The question addressed here is at which share of In replaced by Al the shear modulus of YSc2In2N5 (C2/m) equals 99.2 GPa to within 1.0 GPa. Calculations with SevenNet-0 in SevenNet are used to answer it. The available runs are restricted to the settings 25, 50, 75 and 100 %.

Starting at 25 %, the calculation returns 81.6 GPa. Because the initial run was made at the extreme setting and its value was too low, the search could continue in one direction only. At 75 % the value is 99.4 GPa.

This meets the target within the tolerance, and the search is concluded. Interpolation between the runs places exactly 99.2 GPa at about 74.4 %.